# Finding a crystal with a wanted net spin moment per atom among crystals that contain germanium

The question was which of 11 crystals that contain germanium has a net spin moment per atom of 0.43 μB, within 0.02 μB. The net spin moment per atom had to be calculated with PBEsol in CP2K for one candidate at a time.

Earlier calculations provide the mean nearest-neighbour distance for all of the candidates, which I list here.

| candidate | mean nearest-neighbour distance (Å) |
|---|---|
| Ta4Co7Ge6 (Im-3m) | 2.468 |
| MnPtSiGe (P2_1) | 2.402 |
| Na3Cr3GeO8 (P2/m) | 2.044 |
| VGe3 (Pm-3n) | 2.619 |
| Co5Si3Ge2 (P2/m) | 2.389 |
| CoRu3Si2Ge2 (Pm) | 2.412 |
| LaCrGe3 (P6_3/mmc) | 2.622 |
| CoNi3GePb (P3m1) | 2.414 |
| Co3RuSi3Ge (R3) | 2.329 |
| MnGe3S4 (Pmmm) | 2.628 |
| MnAg2GeTe4 (I-42m) | 2.836 |

Among crystals that contain germanium, a larger mean nearest-neighbour distance has mostly gone together with a larger net spin moment per atom in earlier results, and this guided the search.

Starting with MnGe3S4, I obtained a net spin moment per atom of 0.62 μB. Since this exceeds the target, I turned to a crystal with a smaller mean nearest-neighbour distance, namely CoNi3GePb (2.414 Å), and obtained 0.12 μB. Joining the last two results by a straight line suggests a mean nearest-neighbour distance of about 2.547 Å. I took VGe3 (2.619 Å), the nearest of those left, and obtained 0.43 μB. That result identifies the crystal I was looking for, and no further candidates were examined.